Search among crystals of space group P-43m that contain phosphorus for a target transverse speed of sound

Candidates are taken from 12 crystals of space group P-43m that contain phosphorus and calculated one by one with CP2K at the LDA level, until one has a transverse speed of sound within 0.100 km/s of 2.866 km/s. Values of the volume per atom, known from earlier calculations, are:

| candidate | volume per atom (Å³) |
|---|---|
| GaIn3P4 | 23.52 |
| In4Sb3P | 31.35 |
| In4As3P | 26.93 |
| Ga4P3N | 17.31 |
| Ga4As3P | 21.55 |
| GaB3P4 | 13.26 |
| B4P3N | 9.83 |
| Ga3InP4 | 20.95 |
| Ga4Sb3P | 25.59 |
| Al4P3N | 16.97 |
| Al4AsP3 | 20.56 |
| Ga4AsP3 | 20.31 |

In earlier results for crystals of space group P-43m that contain phosphorus, volume per atom and transverse speed of sound mostly move in opposite directions: a larger volume per atom means a lower transverse speed of sound. This informs which candidate is tried. The first candidate is In4Sb3P. Its transverse speed of sound is 2.063 km/s. Too low. Next candidate with a smaller volume per atom: In4As3P (26.93 Å³), result 2.288 km/s. Linear estimate from the last two results: volume per atom ≈ 15.58 Å³. Nearest remaining candidate: Al4P3N (16.97 Å³), result 4.747 km/s. Fitting a straight line to the last two points gives a volume per atom of about 24.59 Å³. Ga4Sb3P, at 25.59 Å³, is the nearest match left. It yields 2.611 km/s. A straight line through the last two results puts the target at a volume per atom of about 24.56 Å³. Of the candidates left, GaIn3P4 comes nearest, at 23.52 Å³, and it gives 2.828 km/s. The crystal sought has been found, after five runs.